The aim is to identify, among 12 crystals that contain calcium, a crystal whose formation energy is −3.1233 eV/atom within 0.1000 eV/atom. Candidates are calculated sequentially with r2SCAN, using the unnamed code.

The mean atomic mass of each candidate is already known and is listed below.

| candidate | mean atomic mass (u) |
|---|---|
| Ca2ZrHfO6 (Fm-3m) | 44.6 |
| SrCa5Li3Pt3 (Cm) | 74.5 |
| Cs2Ca2Br3Cl3 (Pmm2) | 69.2 |
| SrCaCu2P2 (P-3m1) | 52.8 |
| SrCaZn4P4 (C2/m) | 51.3 |
| BaCa3Nb2Al2O12 (I4mm) | 34.5 |
| CaCoNiGe2 (I-4m2) | 60.6 |
| CaAl4As4Se (R3m) | 52.7 |
| CaMgBiF (P4/nmm) | 73.1 |
| Ca3Ag3Sb2P (P-6) | 79.8 |
| CaGa2 (P6_3/mmc) | 59.8 |
| CaReF6 (R-3m) | 42.5 |

The selection relies on a trend seen in earlier results for crystals that contain calcium: a higher mean atomic mass mostly accompanies a higher formation energy.

The search begins with Ca3Ag3Sb2P, which gives −0.8195 eV/atom. The result is too high. The next candidate therefore has a lower mean atomic mass: SrCaZn4P4, at 51.3 u, which gives −0.8349 eV/atom. With the value too high, the next choice is BaCa3Nb2Al2O12, whose mean atomic mass of 34.5 u is lower. The calculation gives −3.1837 eV/atom. The result agrees with the target of −3.1233 eV/atom within the tolerance, and this crystal is therefore the one that was sought.